To determine at which biaxial strain in its plane the effective hole mass of ZrPtSe2S2 (single layer) comes to 0.760 mₑ (within 0.005 mₑ), we performed a series of r2SCAN calculations with VASP. Runs can be carried out only at -0.75, 0, +0.75 and +1.5 %, with no intermediate settings.

The first run, at +1.5 %, gives 0.774 mₑ. With the first run placed at one end of the range of settings and its result too high, all remaining candidates lie on a single side. Among them, +0.75 % comes next, and it gives 0.748 mₑ. Between the neighbouring settings +0.75 % and +1.5 %, the result passes through the target of 0.760 mₑ, yet neither of them lies within the tolerance. The setting +0.75 % comes closest, giving 0.748 mₑ, and a straight line between the two results reaches the target at about +1.10 %.